The task is to find one of 12 crystals that contain ruthenium whose net spin moment per atom is 1.00 μB, within 0.04 μB. The net spin moment per atom is obtained from calculations with PBE in VASP, made for a single candidate at a time. The density of states near the Fermi level of each candidate is already known from earlier calculations and is listed in the following table.

```
candidate   structure  DOS within 0.2 eV of the Fermi level (states/eV per atom)
ScAl2RuO6          R3                                                      0.566
Ba2NaRuO6       Fm-3m                                                      0.505
Ba2RuPbO6        C2/m                                                      0.332
Fe2NiRu        P4/mmm                                                      1.696
TiRuPb2O6        I4/m                                                      0.599
BaCaRu2O6       I-42m                                                      0.434
Ta2FeRu        P4/mmm                                                      0.680
Co2NiRu         P-6m2                                                      1.385
CaRu2SnO6         R32                                                      0.609
Co2Ru       CdI2 type                                                      1.493
TaNbMn2Ru4       R-3m                                                      0.751
Sr2ZrRuO6        I4/m                                                      0.272
```

The candidates are chosen with a rule drawn from earlier results for crystals that contain ruthenium, in which those with a higher density of states near the Fermi level have mostly shown a larger net spin moment per atom.

The first candidate is TiRuPb2O6, whose net spin moment per atom comes out as 0.20 μB.

As the last result is too low, we move to Co2NiRu, whose density of states near the Fermi level is higher at 1.385 states/eV per atom, and obtain 0.87 μB.

Joining the last two results by a straight line suggests a density of states near the Fermi level of about 1.538 states/eV per atom for the target. Among the crystals not yet calculated, Co2Ru, with 1.493 states/eV per atom, lies nearest, and its result is 0.99 μB.

That agrees with 1.00 μB within the tolerance, so this crystal is the one we were looking for.